This section determines, by calculation with LDA in VASP, the biaxial strain in the (001) plane that gives VWO4 (Cmmm) a volume per atom of 10.345 Å³ to within 0.020 Å³. At settings other than -2, -1, 0, +1 and +2 %, no runs could be done.

The calculation at 0 % serves as a starting point and gives 10.099 Å³. The current result is too low, and stretching a crystal usually gives it more volume. This fixes the side on which the next setting is chosen. At +2 % the calculation gives 10.351 Å³. This result is close enough to the target of 10.345 Å³, so the search stops here, after two runs in total. Interpolating between the calculated points, exactly 10.345 Å³ would be reached at about +1.95 %.